At which shear strain between [110] and [001] does the minimum direct gap of BaTiO3 (cubic perovskite) reach 2.08 eV, give or take 0.01 eV? Calculations with PBE+U in VASP can answer that. The choice is limited to the settings that can actually be calculated, namely 0, +0.75, +1.5 and +2.25 %.

At 0 %, the first calculation comes out at 2.19 eV.
The opening run sat at one end of the range of settings, and its value was too high. With only one direction left to explore, we move to +0.75 %, which produces 2.15 eV.
The last two runs, joined by a straight line, reach the target at roughly +2.06 %. So the next run is at +2.25 %, the nearest setting available, giving 2.08 eV.
This meets the target of 2.08 eV within the tolerance, so no further runs are needed. In all, the search took three runs.